# Which of the crystals that contain nitrogen has the wanted band gap

Calculations in GPAW 26.7.0 with rSCAN give the band gap of one candidate at a time. The search covers 12 crystals that contain nitrogen. The target is 5.46 eV, within 0.10 eV. Structure relaxation was done separately, with PBE.

Each candidate comes with a known mean atomic mass:

| candidate | structure | mean atomic mass (u) |
|---|---|---|
| GaAlN2 | P3m1 | 31.2 |
| Sc2GaN3 | P-3m1 | 33.6 |
| ZnIn4SiN6 | Cm | 53.1 |
| WN | NiAs type | 98.9 |
| Al2InBN4 | Pm | 29.5 |
| YScAlN3 | P3m1 | 33.8 |
| YSc2InN4 | I-4m2 | 43.7 |
| Sc2InN3 | I4/mmm | 41.1 |
| ScAlN2 | P3m1 | 25.0 |
| Al4InBN6 | P3m1 | 26.5 |
| Si5GeN8 | R-3m | 23.2 |
| Si2N2O | Cmc2_1 | 20.0 |

The choice is guided by earlier results. In crystals that contain nitrogen, a higher mean atomic mass mostly comes with a smaller band gap. Candidate one is YSc2InN4. Its calculated band gap is 1.19 eV. This falls short. A lower mean atomic mass should help, so Si2N2O is tried. Its mean atomic mass is 20.0 u, its result 5.45 eV. The result matches 5.46 eV within the tolerance. The search among the crystals stops here.